### Finding the biaxial strain in the (001) plane at which Ga3Fe (P4_2/mnm) reaches a set density

I search for the biaxial strain in the (001) plane that gives Ga3Fe (P4_2/mnm) a density of 6.727 g/cm³ (tolerance 0.010 g/cm³), calculating with PBE in VASP 6.6.1. Runs are possible at -1.5, 0, +1.5 and +3 % only, so I have to work with those points.

I start at 0 %, which gives 6.827 g/cm³. The value so far is too high. Since stretching a crystal usually lowers its density, I moved to +3 %, which gives 6.636 g/cm³. The linear estimate from the last two runs is about +1.6 %. Nearest setting available: +1.5 %. Result: 6.728 g/cm³. The result matches the target of 6.727 g/cm³ closely enough, so I end the search.